Finding the biaxial strain in the (001) plane that gives BaCoSeO (Cmcm) a chosen mean nearest-neighbour distance

Task: find the biaxial strain in the (001) plane at which BaCoSeO (Cmcm) has a mean nearest-neighbour distance of 2.2881 Å, give or take 0.0020 Å. Each run uses PBEsol in VASP 6.6.1. The available settings are -1.2, 0, +1.2 and +2.4 %. No others can be run.

We start at 0 %. The result is 2.2668 Å.

So far the value is too low. Since stretching a crystal usually moves its atoms apart, the search moves to +2.4 %. The result is 2.2883 Å. That is close enough to 2.2881 Å. The search stops after two runs.